## Which of the crystals of space group P2/m has the wanted formation energy

Which of these 8 crystals of space group P2/m reaches a formation energy of −0.5727 eV/atom? A miss of up to 0.0200 eV/atom is allowed. We compute the formation energy of one candidate after another, using PBEsol in CP2K 2026.2.

From earlier calculations we have the mean nearest-neighbour distance of all candidates. The table lists them.

| candidate | mean nearest-neighbour distance (Å) |
|---|---|
| Ti5Si3Ge2 | 2.70 |
| AuBiTe4 | 2.89 |
| Ge2Sn4Te3Se3 | 2.98 |
| Hf2SiGeO8 | 1.90 |
| VPdTe2S2 | 2.45 |
| NiAu3Sn4 | 2.70 |
| Al5Ni2Ru3 | 2.51 |
| CuAu3Sn4 | 2.75 |

Earlier work on crystals of space group P2/m helps here. In those crystals, the formation energy mostly rises as the mean nearest-neighbour distance rises. So we pick candidates accordingly.

We begin with CuAu3Sn4. It gives −0.1263 eV/atom. A smaller mean nearest-neighbour distance should bring the value down. So we try Ti5Si3Ge2, at 2.70 Å. The result is −0.5601 eV/atom. This is the crystal we were looking for.